For In4AsP3 (Amm2), the question is which share of In replaced by Al gives a lattice parameter b of 8.0940 Å, with a tolerance of 0.0300 Å. The runs use PBEsol in GPAW 26.7.0. Calculations are available only at 0, 25, 50, 75 and 100 %.

The search begins at 25 %, which gives 8.2323 Å. This is above the target. One run does not show which way to go, so a second run is made at 75 %. It gives 7.9684 Å. A straight line through the last two runs reaches the target at about 51 %. The nearest available setting is 50 %, which gives 8.0741 Å. The result is within the tolerance, and with that the search is complete after three runs.